Which of 16 crystals of space group I-4m2 has a minimum direct gap of 0.749 eV within 0.100 eV? To answer this, candidates were calculated one after another using LDA as implemented in VASP 6.6.1. The volume per atom of each candidate, as known from earlier calculations, is listed in the table below.

```
candidate,volume per atom (Å³)
SiGe9,21.94
LuScAs2O8,11.80
ScTaSi2O8,10.17
Ga2InP3,21.27
Ga3AsP2,20.41
Al2GaAs3,22.37
ZrHfSi2O8,10.60
HfSiGeSnO8,10.87
Mg6ZnS7,21.45
Al3Sb2P,25.62
Al2InSb3,30.33
Zn3Te2Se,25.23
AlIn6P7,24.08
AlIn2Sb3,31.94
ScGa2N3,11.99
HfSiO4,11.00
```

For crystals of space group I-4m2, earlier calculations indicate that the minimum direct gap is mostly smaller where the volume per atom is larger. This relation informed the order in which candidates were examined.

1. Starting with HfSiO4, the calculated minimum direct gap is 4.012 eV.
2. The value lies above the target. The next candidate, Al3Sb2P, has a larger volume per atom of 25.62 Å³ and yields 0.780 eV.

This is the crystal sought, identified after two runs.